Using HSE06@PBE in GPAW, I calculate the band gap of one candidate at a time until one of 13 crystals that contain aluminium reaches 2.8 eV, within 0.2 eV. Before these calculations, I relaxed the crystal structures with r2SCAN. The table below gives the mean atomic mass of each candidate, which is known in advance.

```
candidate	structure	mean atomic mass (u)
Sr4Al3GaSi4H4	P3m1	38.6
AlB3N4	P6_3mc	14.4
SrZrAl2O6	R32	32.9
AlGa2Sb3	C222_1	88.6
Al2Ga3InP6	Cm	47.0
Al4SbAs3	Cm	56.8
Al3Ga2InAs6	P31m	65.4
GaAl3N4	P-4m2	25.8
Ga3AlN4	P3m1	36.5
AlGa2AsP2	C222_1	50.5
YAl2N3	P2_1/m	30.8
AlGaInP3	Cm	50.7
Al2In2SbAs3	Pm	78.8
```

Earlier results on crystals that contain aluminium link a higher mean atomic mass to a smaller band gap in most cases, and I rely on that when picking candidates. I start with Al3Ga2InAs6, whose band gap comes out as 1.5 eV. To bring the value up, I go to a crystal with a lower mean atomic mass: AlGaInP3 (50.7 u). It gives 2.2 eV. A straight line through the last two results puts the target at a mean atomic mass of about 38.1 u. Of the crystals left, Sr4Al3GaSi4H4 comes nearest, with 38.6 u, and it gives 0.9 eV. For Sr4Al3GaSi4H4 the result went against the rule of thumb and away from the target. This tells me that more than the mean atomic mass matters, and I go on with the search. To bring the value up, I go to a crystal with a lower mean atomic mass: AlB3N4 (14.4 u). It gives 6.4 eV. From the last two results, a straight line suggests a mean atomic mass near 30.2 u. I take YAl2N3, the nearest of those left at 30.8 u, and obtain 2.8 eV. This crystal meets the requirement, so no further candidates need to be checked.